Which of 11 bismuth-doped crystals has a substitution energy of 7.3 eV, within 0.2 eV, was determined by calculating the substitution energy of the candidates one by one with PET-OMAD-S+D3(BJ) in UPET.

The following table lists the candidates together with their change in volume per atom, taken from earlier calculations.

```
candidate  crystal structure                                                             defect  change in volume (%)
Ba2TiSnO6               Amm2                                         Bi-doped, cell of 40 atoms                   3.6
Sb2Te2Se                C2/m                                         Bi-doped, cell of 30 atoms                  -0.3
Si7Ge2C3                  Cm                                         Bi-doped, cell of 36 atoms                   1.8
WTeSe                  P-6m2                                         Bi-doped, cell of 24 atoms                   1.9
MoTeSe                 P-3m1                                         Bi-doped, cell of 24 atoms                   1.7
Mg3Zn2O5              I4/mmm                                         Bi-doped, cell of 50 atoms                   3.9
SnO2                    Cmmm  Bi-doped, +1% biaxial strain in the (110) plane, cell of 24 atoms                   1.5
MgGeP2                 I-42d                                         Bi-doped, cell of 32 atoms                   2.4
WMoS4                  P-6m2                                         Bi-doped, cell of 24 atoms                   5.0
SiC                      R3m                                         Bi-doped, cell of 40 atoms                   3.2
Sb4Te3Se3                P-1                                         Bi-doped, cell of 30 atoms                   0.8
```

Candidates were selected with the help of earlier results for bismuth-doped crystals, which show that a larger change in volume per atom mostly coincides with a higher substitution energy.

For Bi-doped Sb2Te2Se, the first candidate, the substitution energy was calculated as 0.8 eV. A crystal with a larger change in volume per atom was required, since the result was too low. For Bi-doped Ba2TiSnO6, with 3.6 %, the calculation yielded 7.3 eV. Since this result lies within the tolerance, the search was concluded with this crystal.